At which pressure does Ti2CN (R-3m) reach a change in volume per atom of -1.0 %, within 0.1 %? We settle this with PET-OMat-S calculations done in UPET. The available settings are 2.5, 5, 7.5 and 10 GPa, and any answer must come from this list.

At 5 GPa, the starting point, the result is -2.0 %. That is too low, and one run does not tell us which way to go, so we made a second run at 7.5 GPa. It gives -2.8 %.

Drawing a straight line through the last two results puts the target at roughly 1.9 GPa. The next run was therefore at 2.5 GPa, the nearest available setting, and gives -1.0 %. The value is within the tolerance, and we stopped the search at this point, after three runs in total.